Calculations with MACE-MPA-0+D3(BJ) in MACE are used to identify, among 15 silver-doped crystals, a crystal with a change in volume per atom of 3.2 %, within 0.2 %. Candidates are taken one at a time.

The distance to the site's neighbours of each candidate, known from earlier calculations, is listed in the following table.

| candidate | crystal structure | defect | mean distance to neighbours (Å) |
|---|---|---|---|
| Be3CdO4 | Pm | Ag-doped, cell of 32 atoms | 2.264 |
| SiGeO4 | P2_1/c | Ag-doped, cell of 36 atoms | 2.019 |
| Zn5Te4Se | R3m | Ag-doped, cell of 40 atoms | 2.719 |
| Hg2TeSe | R3m | Ag-doped, cell of 28 atoms | 2.687 |
| ZnHg2Te3 | C2 | Ag-doped, cell of 24 atoms | 2.733 |
| Mg4GeSnO8 | P3m1 | Ag-doped, cell of 28 atoms | 2.328 |
| MgZn7O8 | Amm2 | Ag-doped, cell of 32 atoms | 2.239 |
| GaSe | P-6m2 | Ag-doped, cell of 32 atoms | 2.546 |
| ZrPtGe | half-Heusler | Ag-doped, cell of 24 atoms | 2.680 |
| ZnTe | zinc blende | Ag-doped, cell of 32 atoms | 2.743 |
| SnS2 | P6_3mc | Ag-doped, cell of 24 atoms | 2.531 |
| BaYCuS3 | Cmcm | Ag-doped, cell of 36 atoms | 2.522 |
| Mg3Zn2O5 | R-3m | Ag-doped, cell of 40 atoms | 2.287 |
| MgMoO4 | P2/c | Ag-doped, cell of 24 atoms | 2.234 |
| CuP2 | P2_1/c | Ag-doped, cell of 24 atoms | 2.512 |

Earlier results for silver-doped crystals show that a larger distance to the site's neighbours mostly goes with a smaller change in volume per atom. This tendency guided the choice of candidates.

1. The first calculation, for Ag-doped Zn5Te4Se, yields a change in volume per atom of 0.8 %.
2. The value falls short of the target. The next candidate therefore has a smaller distance to the site's neighbours: Ag-doped Mg4GeSnO8, at 2.328 Å, which gives 3.1 %.

Its value lies within the tolerance, and it is thus the crystal sought.